A target density among crystals of three elements

Which of 14 crystals of three elements has a density of 11.756 g/cm³, within 0.300 g/cm³? The density is calculated with PBEsol in the unnamed code, one candidate at a time.

The table lists the known mean atomic mass for each candidate.

| candidate | structure | mean atomic mass (u) |
|---|---|---|
| Hf3Al3C5 | P6_3/mmc | 61.5 |
| LaRuC | P4/nmm | 84.0 |
| TlAuTe2 | I-4m2 | 164.1 |
| TlPd5Se | P4/mmm | 116.5 |
| LuAuGe | P6_3mc | 148.2 |
| K2PbO3 | Cmcm | 55.6 |
| Ti4CN3 | Cmmm | 30.7 |
| Al2CuRh | P4/mmm | 55.1 |
| TaNb7N8 | P-6m2 | 59.0 |
| TiWN | R3m | 81.9 |
| Nd2PtO4 | Fmmm | 78.2 |
| NiCO3 | R-3c | 23.7 |
| In2NiCl4 | I4/mmm | 61.4 |
| Al4Ni3Cu | Cmmm | 43.4 |

Among crystals of three elements, a higher mean atomic mass has mostly gone with a higher density in earlier results. The choice follows this trend. For Hf3Al3C5, the first candidate, the density comes out as 8.700 g/cm³. Since the value is too low, TlPd5Se is tried next for its higher mean atomic mass of 116.5 u. It gives 11.797 g/cm³. That matches 11.756 g/cm³ within the tolerance. The search stops after two runs.